**Matching a wanted elastic constant C33 within crystals of space group P3m1**

I wanted to find, among 11 crystals of space group P3m1, one with an elastic constant C33 of 361 GPa give or take 10 GPa. Each candidate was calculated in turn with PET-OMAD-S in UPET 0.3.1.

The table below lists the volume per atom of every candidate, as known from earlier calculations.

| candidate | volume per atom (Å³) |
|---|---|
| MgZnSeS | 22.45 |
| ZnCd3Te4 | 32.67 |
| Al6As5P | 22.47 |
| PdPtSbAs | 18.96 |
| CdAu3Pb | 21.45 |
| Pb3TeSeS | 29.07 |
| ScCuS2 | 17.48 |
| Cu2TeS | 20.19 |
| Al2BSb2As | 23.15 |
| In3AsPN | 22.75 |
| Zr2NbCN2 | 11.59 |

In earlier results for crystals of space group P3m1, the ones with a larger volume per atom mostly had a lower elastic constant C33, which is what I used here. For ZnCd3Te4, my first candidate, the elastic constant C33 is 77 GPa. To bring the value up, ScCuS2 is chosen for its smaller volume per atom (17.48 Å³). Result: 155 GPa. That is too low. The next candidate has a smaller volume per atom. It is Zr2NbCN2, at 11.59 Å³, and it gives 395 GPa. I'm wrapping this up after three runs without finding a suitable crystal. The results and the search rule both put the volume per atom I need between 11.59 Å³ and 17.48 Å³, with 361 GPa as the goal. Of the remaining candidates, none lies in that interval. The best I have is Zr2NbCN2, which came out at 395 GPa.